# Finding the pressure at which ZnO (wurtzite) reaches the wanted band gap

Goal: the pressure at which the band gap of ZnO (wurtzite) reaches 2.58 eV, within 0.01 eV. Calculations with HSE06@PBE in GPAW answer this. The structures used here had been relaxed with PBEsol. Only the settings 0, 4, 8 and 12 GPa are available for runs.

We start at 4 GPa and obtain 2.65 eV.

This is too high, and one run does not show which way to go, so a second run follows at 0 GPa. It gives 2.58 eV. The target, 2.58 eV, is met within tolerance. Search complete.